The aim here is to find the biaxial strain in the (001) plane at which Na2Re2AsP (P4mm) has a density of 7.43 g/cm³, within 0.02 g/cm³. The density was calculated with PBE in GPAW 26.7.0. The setting can take only the values -1.5, 0, +1.5 and +3 %, and no other values were available for the calculations.

At 0 %, the first calculation yields 7.69 g/cm³.
Our value is too high. We know that stretching a crystal usually lowers its density, so the next setting to try is +1.5 %, and it yields 7.55 g/cm³.
A straight line through the last two runs reaches the target at about +2.8 %. The nearest available setting is +3 %, which gives 7.42 g/cm³.
This value is close enough to the target of 7.43 g/cm³, and no further runs are needed.